Search for the biaxial strain in the (010) plane that gives Si3Ge2C (Cm) a target density

The search concerns Si3Ge2C (Cm): which biaxial strain in the (010) plane gives a density of 3.809 g/cm³, within 0.010 g/cm³? It is carried out with PET-OMat-S in UPET. No settings other than -1, 0, +1 and +2 % are available for runs.

A first run at -1 % gives 3.891 g/cm³.

The value so far is too high. Since stretching a crystal usually lowers its density, 0 % was run next. It gave 3.840 g/cm³.

A linear estimate from the last two runs puts the target near +0.6 %. The closest setting available is +1 %, which gives 3.789 g/cm³.

No setting meets the target. The results for the neighbouring settings 0 % and +1 % bracket 3.809 g/cm³, yet both fall outside the tolerance. +1 % comes closest, at 3.789 g/cm³. A straight line between the two results reaches the target near +0.6 %.